This example shows how to search 11 point defects in crystals that contain cadmium for a change in volume per atom of -3.4 %, to within 0.2 %, by calculating the change in volume per atom of one candidate at a time with LDA in VASP.

Earlier calculations give the distance to the site's neighbours for every candidate, as shown here.

```
candidate    crystal structure                                           defect  mean distance to neighbours (Å)
CdHg2Te3                  C222                       In-doped, cell of 24 atoms                             2.83
CdGeBi2                  P-4m2                                         12.5% Sn                             2.98
Cd5Te4S                    R3m                                         8.33% Sb                             2.70
BeCdSeS                    R3m                        N-doped, cell of 28 atoms                             1.58
Zr4CdSnC2                P-6m2                       Bi-doped, cell of 32 atoms                             3.20
Al2CdTe4                   I-4                       Sb-doped, cell of 35 atoms                             2.98
Cd6TeSe5                    R3                       Hg-doped, cell of 24 atoms                             2.67
In2CdO4                 spinel                                           25% Mg                             2.09
Ga2Cd3SnO8                  Cm                                          6.25% N                             2.07
CdP2                    Pna2_1                                           25% Au                             2.41
Cd3HgTe2Se2               Pmm2  12.5% As, −1% biaxial strain in the (001) plane                             2.55
```

For point defects in crystals that contain cadmium, earlier results suggest that the change in volume per atom is mostly larger where the distance to the site's neighbours is larger. This is our guide in choosing the next candidate.

We start with CdGeBi2 with 12.5% Sn, whose change in volume per atom comes out as -1.2 %.

That is too high, so we pick a crystal with a smaller distance to the site's neighbours: CdP2 with 25% Au, whose distance to the site's neighbours is 2.41 Å. It gives -3.3 %.

That is close enough to the target of -3.4 %, so the search ends with this crystal.